### Search for a specified effective hole mass in crystals that contain indium

The aim is to find, among 11 crystals that contain indium, one whose effective hole mass equals 1.6 mₑ within 0.1 mₑ. Candidates are calculated one at a time with LDA, using CP2K 2026.2. Prior to these calculations, the structures were relaxed with PBEsol. Values of minimum direct gap for all candidates, known from earlier calculations, are collected in the table below.

| candidate | structure | minimum direct gap (eV) |
|---|---|---|
| YSc2In3N6 | P3m1 | 1.6 |
| Al4InAs2P3 | Imm2 | 1.3 |
| Sc6AlInN8 | P-42m | 2.1 |
| ScGa2In3P6 | Cm | 0.8 |
| AlGaInN3 | Imm2 | 1.0 |
| ScGaInN3 | Cm | 1.4 |
| Al4InN5 | Immm | 3.0 |
| Zn3In2Si3N8 | Pm | 0.8 |
| Al3InO6 | R3 | 3.7 |
| Y4InN5 | Immm | 0.7 |
| ScAl2InO6 | P-3m1 | 3.0 |

Earlier results for crystals that contain indium link a larger minimum direct gap to a larger effective hole mass in most cases, and the candidates are chosen accordingly.

We start with Y4InN5, which gives 0.5 mₑ. The value is too low. We therefore turn to YSc2In3N6, whose minimum direct gap is larger at 1.6 eV, and obtain 0.4 mₑ. The result for YSc2In3N6 does not follow the expected trend and moves away from the target. The minimum direct gap is therefore not the sole influence, and further candidates are calculated. To raise the result, we select Al4InN5, with a larger minimum direct gap of 3.0 eV. Its value is 1.6 mₑ. It is the crystal that was looked for, and the search ends here.